Selecting one of the crystals of two elements by its shear modulus

The question was which of 14 crystals of two elements had a shear modulus of 70 GPa, within 7 GPa. The shear modulus was calculated with PBEsol in GPAW, one candidate at a time.

Previous calculations supplied the mean nearest-neighbour distance of all candidates, which are set out in the following table.

```
candidate           mean nearest-neighbour distance (Å)
Li2Ag (P6/mmm)                                     2.63
AgO (P4_2/mmc)                                     2.12
Mo4C3 (Cmmm)                                       2.13
Cs2Se3 (Cmc2_1)                                    2.85
Sn3N4 (I-43d)                                      2.05
Si3N4 (I-43d)                                      1.75
Ni3Pt (Cu3Au type)                                 2.55
HgTe (wurtzite)                                    2.82
MnTe (Cmc2_1)                                      2.65
AlP (rock salt)                                    2.52
Si7C (P-4m2)                                       2.21
YSe (zinc blende)                                  2.73
MoO3 (P4/nmm)                                      1.79
SiC (P6_3mc)                                       1.89
```

Previous results had indicated that, among crystals of two elements, a larger mean nearest-neighbour distance usually meant a lower shear modulus, and candidates were chosen with this in view. Starting with Li2Ag, the calculation gave 15 GPa. As the value was below the target, Si7C was calculated next, having a smaller mean nearest-neighbour distance, 2.21 Å. It gave 66 GPa. The crystal examined last was accordingly the one being looked for.